The question for this part of the work was at what pressure the lattice parameter b of SrCaTiSnO6 (Pmmm) comes to 5.447 Å, within 0.005 Å. We answered it with PET-OMAD-S+D3(BJ) calculations in UPET 0.3.1. Our runs are restricted to 0, 2.5, 5, 7.5 and 10 GPa, which means any answer must come from among these points.

The search opened with a run at 0 GPa, which gave 5.542 Å. Since pressure usually shortens the lattice parameters, and the value found so far was too high, the search shifted to 2.5 GPa, where the result was 5.516 Å.

The last two runs, joined by a straight line, point to about 9.1 GPa. At 10 GPa, the nearest setting we could use, the calculation gave 5.449 Å. This lies within the tolerance, so the search ended here after three runs.